A target band gap among crystals that contain cobalt

Among 12 crystals that contain cobalt, a crystal with a band gap of 1.5 eV within 0.2 eV is sought. The band gap is calculated for one candidate at a time, with mBJ in VASP. The crystal structures had been relaxed beforehand with PBEsol. Values of mean atomic mass, already known, are tabulated for the candidates below.

```
candidate,structure,mean atomic mass (u)
ZnCo2S4,spinel,44
Co2WSnO7,Cm,48
Co2GeSeS2,P2_1,56
ZnCoF4,Cmmm,33
NaLi2Co3O6,C2/m,26
CaCoF4,Cmmm,29
MgCoF4,Cmmm,27
MgCo2O3,P3m1,32
Co2WSiO7,Cm,40
Co4Si3Ge,R3,49
CoF2,rutile,32
CoCu2SnS4,Fmm2,54
```

Earlier results for crystals that contain cobalt show that those with a higher mean atomic mass mostly have a smaller band gap. For crystals that contain cobalt, this is used to guide the choice.

For ZnCoF4, the first candidate, a band gap of 5.8 eV is obtained. With the result too high, CoCu2SnS4 is calculated next, as its mean atomic mass of 54 u is higher. The value obtained is 0.4 eV. A straight-line estimate through the last two results gives a mean atomic mass of about 50 u. The nearest remaining candidate, Co4Si3Ge at 49 u, yields 0.0 eV. The value obtained for Co4Si3Ge moved in the wrong direction, so the mean atomic mass alone does not decide the outcome. Further candidates are calculated. As the last value lies below the target, ZnCo2S4, with a lower mean atomic mass of 44 u, follows. It yields 1.6 eV. This crystal is therefore the one sought, and the search ends after four runs.